Among 11 crystals of space group I4/mmm, a crystal is sought whose formation energy is -0.5191 eV/atom ± 0.1000 eV/atom. Candidates are calculated one by one with LDA in SIESTA.

Earlier calculations give the following values of mean nearest-neighbour distance for the candidates.

| candidate | mean nearest-neighbour distance (Å) |
|---|---|
| In2AgAu11Sn2 | 2.9131 |
| Li2MgNb2O7 | 2.0015 |
| Hf4CN2 | 2.2095 |
| ScAu2 | 2.8147 |
| Ca4As2O | 2.5164 |
| Ga2SeO2 | 2.1966 |
| K2MgF4 | 2.1247 |
| SnPb2TeSe2 | 3.0253 |
| WAs2 | 2.6558 |
| Ba3Sn2O7 | 2.2173 |
| TaNb2W2 | 2.7513 |

In earlier results for crystals of space group I4/mmm, the formation energy mostly rises with the mean nearest-neighbour distance: a larger mean nearest-neighbour distance goes with a higher formation energy. The candidates are chosen accordingly.

The first candidate is K2MgF4, with a formation energy of -3.5059 eV/atom. Too low. Next: SnPb2TeSe2, with a larger mean nearest-neighbour distance (3.0253 Å). Result: -0.4813 eV/atom. The tolerance is met, and this crystal is the one looked for. The search took two runs.